Among 16 films that contain zinc, a work function of 3.1 eV, within 0.1 eV, is sought. Each candidate is calculated in turn with PBEsol in the unnamed plane-wave code. For each candidate, the mean nearest-neighbour distance from earlier calculations is:

| candidate | crystal structure | film | mean nearest-neighbour distance (Å) |
|---|---|---|---|
| CaZnNiP2(100) | I-4m2 | 3.9 Å | 2.3511 |
| Mg9Zn4Cu2O15(100) | – | 13 Å, Cu at the surface | 2.0169 |
| ZnAl4Ni(100) | I422 | 6.0 Å | 2.3980 |
| LaMg2Zn2(100) | I4/mmm | 6.5 Å | 2.7199 |
| Zn3Ru(100) | – | 7 Å, Zn at the surface | 2.5429 |
| SrZn2Ag(110) | P4/mmm | 9.7 Å | 2.7893 |
| Zn5Ga5Cu3Au2Ir5(100) | – | 10 Å, Au at the surface | 2.5685 |
| Mg9Zn4Cd2O15(100) | – | 13 Å, Cd at the surface | 2.0679 |
| Th2ZnCu3(10-11) | – | 10 Å, Zn at the surface | 2.6406 |
| Sr3Zn4Sb4(110) | Immm | 19.7 Å | 2.8338 |
| BaMgZnGe2(100) | – | 9 Å, Zn at the surface | 2.7585 |
| ZnSnSbAs(11-20) | R3m | 6.4 Å | 2.5469 |
| ZnCu(11-20) | R-3m | 7.9 Å | 2.4877 |
| ZnPdRuPb(110) | P4mm | 11.4 Å | 2.6400 |
| Mg3Zn2O5(100) | C2/m | 8.6 Å | 1.9754 |
| Mn5Zn2Al3Co10(110) | – | 10 Å, Zn at the surface | 2.3890 |

For films that contain zinc, earlier results link a larger mean nearest-neighbour distance to a smaller work function in most cases. The choice follows this rule.

First candidate: LaMg2Zn2(100). Its work function comes out as 3.4 eV.

The value lies above the target, so Sr3Zn4Sb4(110) is chosen for its larger mean nearest-neighbour distance, 2.8338 Å. It yields 3.1 eV.

Sr3Zn4Sb4(110) gives 3.1 eV, which meets the target. The search took two runs.